### The biaxial strain in the (110) plane at which In2AsP (P-4m2) reaches a desired density

This search asks which biaxial strain in the (110) plane gives In2AsP (P-4m2) a density of 5.31 g/cm³, to within 0.01 g/cm³. Each step is an LDA calculation in SIESTA 5.4.2. Each candidate setting must come from this list: -0.8, 0, +0.8 and +1.6 %.

Starting at 0 %, we get 5.27 g/cm³. The current value is too low. It is known that stretching a crystal usually lowers its density, so the search shifts to -0.8 % and finds 5.31 g/cm³. That is within the tolerance, so the search stops here.